# Finding a target minimum direct gap among crystals that contain lead

Among 11 crystals that contain lead, we looked for one with a minimum direct gap of 0.683 eV, within 0.080 eV. The minimum direct gap was calculated with LDA (VWN) in FLEUR MaX-R8.1, candidate by candidate. We did not relax the structures here. That had been done earlier with r2SCAN. The table below lists the known mean atomic mass of each candidate.

| candidate | mean atomic mass (u) |
|---|---|
| Pb6Te5Se (P2/m) | 163 |
| HfSnPb2O6 (P4mm) | 81 |
| PbTe (rock salt) | 167 |
| CdPbSe2 (R-3m) | 119 |
| Zn2Pb2SeS3 (P3m1) | 90 |
| SrTi2PbO6 (P4/mmm) | 49 |
| CaTi2PbO6 (P4mm) | 44 |
| PbZrO3 (P4mm) | 69 |
| SiPb2O4 (I4/mmm) | 72 |
| ZrSnPb2O6 (I4/m) | 72 |
| PbSe (rock salt) | 143 |

Among crystals that contain lead, a higher mean atomic mass had mostly gone with a smaller minimum direct gap in earlier results. We used this to choose.

1. First came CaTi2PbO6. Its minimum direct gap was 2.758 eV.
2. This was too high. We picked PbSe, with a higher mean atomic mass of 143 u. The result was 0.272 eV.
3. A straight line through the last two results put the target at a mean atomic mass of about 127 u. Of the crystals left, CdPbSe2 came nearest, with 119 u. It gave 0.633 eV.

That result lay within the tolerance. This was the crystal looked for, found after three runs.